## Which pressure gives GeO2 (rutile) the wanted density

The density of GeO2 (rutile) should come to 6.243 g/cm³, within 0.020 g/cm³. The question is which pressure achieves this, and rigid-ion Morse calculations in LAMMPS settle it. The calculations could be run only at 0, 4, 8 and 16 GPa.

The first run, at 0 GPa, gives 6.159 g/cm³. The result is too low. Basic physics says that pressure raises the density. This makes 8 GPa the sensible next setting. It returns 6.325 g/cm³.

By a linear estimate, the target lies near 4.0 GPa. The next run uses the closest setting, 4 GPa. It returns 6.244 g/cm³. That counts as a match for 6.243 g/cm³. The search stops after three runs.